## Finding the share of Al replaced by Ti that gives LaAlO3 (cubic perovskite) a chosen lattice parameter a

The task is to find the share of Al replaced by Ti at which the lattice parameter a of LaAlO3 (cubic perovskite) reaches 3.81 Å, within 0.01 Å. We answer this with SevenNet-0 calculations in SevenNet. Calculations are available only at the following settings: 0, 33.3, 66.7 and 100 %.

Our first setting is 33.3 %. The result is 3.86 Å.

The value is too high. With only one run we cannot tell the direction, so we try 66.7 % next and get 3.91 Å.

Moving that way made things worse, so the next run is at 0 %, on the opposite side. It yields 3.81 Å.

The result is within the tolerance, which ends the search.